Using LDA in CP2K 2026.2, candidates from 10 crystals of three elements are calculated one after another to find a minimum direct gap of 0.856 eV, within 0.100 eV. Relaxation of the crystal structures had been done beforehand with PBE. Known in advance, the mean atomic mass of the candidates is shown below.

| candidate | mean atomic mass (u) |
|---|---|
| Mg2SnS4 (Pnma) | 42.2 |
| GaIn3P4 (Cm) | 67.3 |
| CaZnF4 (I4_1/a) | 30.2 |
| Na3AsSe4 (P-42_1c) | 57.5 |
| ScIn3O6 (R3) | 48.5 |
| Mg3Zn5O8 (Imm2) | 33.0 |
| Cu3AgO2 (R-3m) | 55.1 |
| Sc4InN5 (I4/m) | 36.5 |
| YInN2 (I4_1/amd) | 57.9 |
| ZnSO4 (Pnma) | 26.9 |

Earlier results for crystals of three elements show that those with a higher mean atomic mass mostly have a smaller minimum direct gap, and this guides the choice.

For ZnSO4, the first candidate, the minimum direct gap comes out as 3.640 eV. With the result too high, Cu3AgO2 is chosen for its higher mean atomic mass of 55.1 u. It yields 0.716 eV. The value lies below the target, so the search turns to a lower mean atomic mass and takes ScIn3O6, at 48.5 u. This gives 1.939 eV. After three runs, the screen ends without a match. Going by the results so far and the rule that guided the search, the wanted crystal should have a mean atomic mass between 48.5 u and 55.1 u, yet none of the untried candidates falls in that range. The closest result was that of Cu3AgO2, with 0.716 eV.